We want the strain along [11-20] under uniaxial stress at which the volume per atom of TiCrCo2Sb2 (R3m) reaches 16.170 Å³, within 0.005 Å³. PBEsol calculations in VASP 6.6.1 answer this. The runs exist for 0, +0.5, +1 and +1.5 %, and for no other settings.

Run one uses 0 % and yields 16.108 Å³. Our current result is too low. Because stretching a crystal usually gives it more volume, we choose +0.5 % next. That run gives 16.140 Å³. The last two runs give a linear estimate of about +0.97 %. We choose +1 %, the closest setting, and find 16.173 Å³. This meets the target of 16.170 Å³. The search ends.